**Which pressure gives Zr4Al3C6 (P6_3/mmc) the density we want?**

At which pressure does the density of Zr4Al3C6 (P6_3/mmc) reach 5.560 g/cm³, within 0.010 g/cm³? I answer this with SevenNet-l3i5 calculations in SevenNet 0.13.0. Keep in mind that the calculations cover just 0, 2.5, 5 and 10 GPa. Values in between were not computed.

The first calculation is at 0 GPa. It gives 5.298 g/cm³. The current result is too low. I use the fact that pressure raises the density to choose the side, and run 5 GPa. The result is 5.431 g/cm³. Drawing a straight line through the last two results, I expect the target near 9.8 GPa. I run the closest available setting, 10 GPa, and get 5.553 g/cm³. The result lies within the tolerance, so I am done after three runs.

For reference, I collect every run from the steps above in the following table, in the order in which they were made.

| pressure (GPa) | density (g/cm³) |
|---|---|
| 0 | 5.298 |
| 5 | 5.431 |
| 10 | 5.553 |